This workflow looks for the biaxial strain in the (001) plane that brings the minimum direct gap of Ga2InN3 (I-4m2) to 1.466 eV, with a tolerance of 0.004 eV. The calculations use G0W0@PBE in VASP. Before these calculations, the structures had been relaxed with a different method, PBEsol. Only the settings -2, -1, 0, +1 and +2 % can be computed.

Starting at 0 %, the calculation returns 1.449 eV.

The result lies below the target. With only one run, the direction is not yet known, so the next run is placed at -2 %. It gives 1.474 eV.

A linear estimate from the last two results places the target near -1.4 %. The next run is therefore at -1 %, the closest setting available, and it gives 1.465 eV.

With this result inside the tolerance, the workflow stops, having used three runs in total.

Each run mentioned above is summarised in the table that follows, in the order it was made.

\begin{tabular}{lr}
\hline
strain (\%) & minimum direct gap (eV) \\
\hline
0 & 1.449 \\
-2 & 1.474 \\
-1 & 1.465 \\
\hline
\end{tabular}